Search over pressure for the target band gap of TaNb2AsO10 (Pm)

We looked for the pressure at which the band gap of TaNb2AsO10 (Pm) comes to 0.815 eV, allowing a tolerance of 0.020 eV. Each run used r2SCAN in GPAW. Bear in mind that we can only look at 0, 4, 8, 12 and 16 GPa, since those are the settings for which runs can be done here.

The search begins at 16 GPa, which gives 0.969 eV. The first run sat at one end of the available settings and its value came out too high. That leaves only the settings on one side, so the next run uses 12 GPa, which gives 0.863 eV. Still short of the target, though in the right direction. A run further along, at 8 GPa, yields 0.787 eV. Neither 8 GPa nor 12 GPa gives a result within the tolerance, although these two neighbours enclose the target of 0.815 eV. A straight line between their results reaches the target near 9.5 GPa. The best available setting is 8 GPa, which gives 0.787 eV.